Using PBEsol in VASP 6.6.1, I search for the biaxial strain in the (001) plane that gives NaLiCu2Se2 (Immm) a minimum direct gap of 0.841 eV, with a tolerance of 0.006 eV. The workflow only runs at a fixed set of settings, so I can choose among -2, -1, 0, +1 and +2 % and no other values.

Starting at 0 %, I get 0.806 eV. Too low so far. I need a second point to see the direction, and the run at +2 % gives 0.873 eV. A straight line through the last two runs reaches the target at about +1.0 %. The nearest available setting is +1 %, which gives 0.837 eV. The search is complete after three runs, as the result falls within the tolerance.